Search among 15 crystals of space group P6/mmm for a Debye temperature of 228.8 K within 40.0 K, calculating one candidate at a time with PBEsol in VASP. The candidates, with mean atomic mass as already known:

| candidate | mean atomic mass (u) |
|---|---|
| YCu5 | 68 |
| LaCu2 | 89 |
| TiB2 | 23 |
| HfB2 | 67 |
| HfAl2 | 77 |
| Ti | 48 |
| Mg3TiB8 | 17 |
| TaAl2 | 78 |
| Li2Ag | 41 |
| CaPt5 | 169 |
| ZrB2 | 38 |
| LaMg2Al3 | 45 |
| Hg2Pb | 203 |
| Li2Pt | 70 |
| NbB2 | 38 |

Among crystals of space group P6/mmm, a higher mean atomic mass has mostly gone with a lower Debye temperature in earlier results. The choice follows this.

Beginning with LaMg2Al3, the result is 404.7 K.

The result is too high, so Li2Pt follows, its mean atomic mass higher at 70 u. Result 272.5 K.

By a straight line through the last two points, the target lies near 78 u in mean atomic mass. TaAl2 (78 u) is nearest and gives 339.1 K.

With TaAl2 the result moved away from the target. So mean atomic mass is not all that counts, and the search continues. To bring the result down, LaCu2 was tried, having a higher mean atomic mass of 89 u. It gives 205.6 K.

This is the crystal sought, found after four runs.